This study addressed the biaxial strain in the (0001) plane required for a density of states near the Fermi level of 0.578 states/eV per atom in BaHfAl6Ni4 (P6/mmm), within 0.004 states/eV per atom. The density of states near the Fermi level was calculated with PBE using SIESTA. Structural relaxation had been performed beforehand with PBEsol. Only the settings -2.4, -1.2, 0, +1.2 and +2.4 % were available for the calculations.

A first calculation was performed at +2.4 % and yielded 0.643 states/eV per atom. With the first result too high at an end of the available range, all remaining candidates lay on a single side. 0 % was tried next and gave 0.592 states/eV per atom. A straight line through the last two runs reached the target at about −0.7 %. The nearest available setting, −1.2 %, gave 0.570 states/eV per atom. The results for −1.2 % and 0 %, adjacent among the available settings, enclosed the target of 0.578 states/eV per atom, but both missed the tolerance. With 0.570 states/eV per atom, −1.2 % was the closer of the two. A linear estimate between them located the target near −0.8 %.